**Finding the share of Ce replaced by Zr that gives CeO2 (fluorite) a target mean nearest-neighbour distance**

I searched for the share of Ce replaced by Zr that gives CeO2 (fluorite) a mean nearest-neighbour distance of 2.2339 Å, accepting a deviation of 0.0070 Å. All runs used MACE-MPA-0 with MACE 0.3.16. Runs are possible at 0, 25, 75 and 100 % and at no other settings.

At 0 %, the calculation gives 2.3649 Å. Since the starting point was an extreme setting and the result was too high, the search can only move in one direction. The next candidate is 25 %, and it yields 2.2913 Å. The last step went the right way but not far enough, so the next run was at 75 %, further on. It gave 2.2555 Å. Going further in the same direction, at 100 %, the result was 2.2335 Å. The result is within the tolerance, which ends the search after four runs. For reference, interpolation between the calculated points puts the exact value of 2.2339 Å at roughly 99.5 %.

The full set of runs, in the order in which they were carried out, is given below.

| share replaced (%) | mean nearest-neighbour distance (Å) |
|---|---|
| 0 | 2.3649 |
| 25 | 2.2913 |
| 75 | 2.2555 |
| 100 | 2.2335 |